Which biaxial strain in the (001) plane gives Ba3ZrTi2O9 (Pmm2) a volume per atom of 14.062 Å³, within 0.030 Å³? This is determined with r2SCAN in VASP. Calculations can be run at 0, +1.2, +2.4 and +3.6 % only.

First run at 0 %: 13.682 Å³.

The value so far is too low. Since stretching a crystal usually gives it more volume, the next run uses +1.2 %, which gives 13.871 Å³.

The last two runs, joined by a straight line, put the target at about +2.4 %. The run at +2.4 %, nearest available, gives 14.076 Å³.

With 14.076 Å³, the run at +2.4 % meets the target after three runs.

For reference, the complete sequence of runs is tabulated below.

| strain (%) | volume per atom (Å³) |
|---|---|
| 0 | 13.682 |
| 1.2 | 13.871 |
| 2.4 | 14.076 |